**Biaxial strain in the (0001) plane as a control on the volume per atom of Al (hcp)**

This search looks for the biaxial strain in the (0001) plane that brings the volume per atom of Al (hcp) to 16.664 Å³ within 0.020 Å³. All runs use PET-OMat-S in UPET. Runs are possible at -1, -0.5, 0, +0.5 and +1 % only, so the answer has to be one of these settings.

The first run, at 0 %, gives 16.512 Å³.

The value so far is too low. Since stretching a crystal usually gives it more volume, the next setting is +1 %, which gives 16.661 Å³.

With this value inside the tolerance, the search stops after two runs.